### PtSe2 (single layer): finding the biaxial strain in its plane that gives the wanted electron affinity

Here we look for a biaxial strain in its plane that brings the electron affinity of PtSe2 (single layer) to 4.42 eV. The tolerance is 0.01 eV. The runs use PBE in CP2K. Pick from -2, -1, 0, +1 and +2 %. Those are the only settings we can run.

First run: at 0 %, we get 4.37 eV. Too low. We do not yet know which way the setting should move. A second run at −2 % gives 4.27 eV. Draw a straight line through the last two results. It hits the target near +1.0 %. We run at +1 %, the closest setting we have, and get 4.42 eV. The search ends here, after three runs, since this result meets the target within the tolerance.